Screening crystals that contain hafnium for a given effective electron mass

The aim is to find, among 10 crystals that contain hafnium, a crystal whose effective electron mass is 1.933 mₑ within 0.030 mₑ. Each candidate is calculated in turn with AM05 in SIESTA. Geometries come from a prior relaxation with PBEsol. Earlier calculations supply the band gap for all candidates, which are listed here.

```
candidate   structure  band gap (eV)
Mg2HfSiO6          Cc           4.62
SrHfO3           Imma           3.96
HfSiO4             P2           4.80
Hf3Si3N8           R3           2.69
SrHfAl2O6        Imm2           4.01
Hf2SiGeO8         I-4           4.44
KYHf2O6         I-42m           4.04
HfSi2GeO8        Imm2           2.51
Ba3HfTi2O9       Amm2           2.09
CaHfAl2O6        Imm2           4.12
```

Earlier results for crystals that contain hafnium show that those with a larger band gap mostly have a larger effective electron mass, and this guides the choice. The search starts with SrHfAl2O6, which gives 1.116 mₑ. Too low, so the search moves to a larger band gap. HfSiO4, at 4.80 eV, gives 1.931 mₑ. It is therefore the crystal that was sought, and no further candidates need checking.